The search looks among 15 crystals that contain niobium for one with an effective electron mass of 0.67 mₑ, within 0.08 mₑ. Candidates are calculated one by one with PBEsol in VASP. Earlier calculations provide the band gap of all candidates. They are listed here.

| candidate | band gap (eV) |
|---|---|
| Ba3Nb2SnO9 (P6_3/mmc) | 1.77 |
| Sr3NbGaO7 (I4mm) | 0.47 |
| NbCoGe (half-Heusler) | 1.09 |
| Ta2NbAsO10 (Cm) | 2.30 |
| ZrNbNO3 (P2_1) | 2.50 |
| TaNbZnO6 (P4_2nm) | 2.50 |
| BaNaTiNbO6 (F-43m) | 1.65 |
| Rb2KNbO8 (I-42m) | 2.84 |
| Nb4Co4SiGe3 (P-43m) | 1.01 |
| NbTl3Se2S2 (Fmm2) | 1.52 |
| SrLi2TaNbO7 (P4/mmm) | 1.58 |
| Sc2TaNbO8 (Cm) | 3.32 |
| K3TaNb2O9 (P4mm) | 1.52 |
| K6NbSbSe8 (R3) | 1.43 |
| NbPO5 (C2/c) | 2.96 |

Earlier results for crystals that contain niobium show that those with a larger band gap mostly have a larger effective electron mass. This trend guided the choice of candidates.

A first calculation for Nb4Co4SiGe3 yields 0.23 mₑ.

The result falls short of the target. NbTl3Se2S2, whose band gap is larger at 1.52 eV, follows and gives 0.71 mₑ.

This crystal meets the target of 0.67 mₑ, so the search stops here.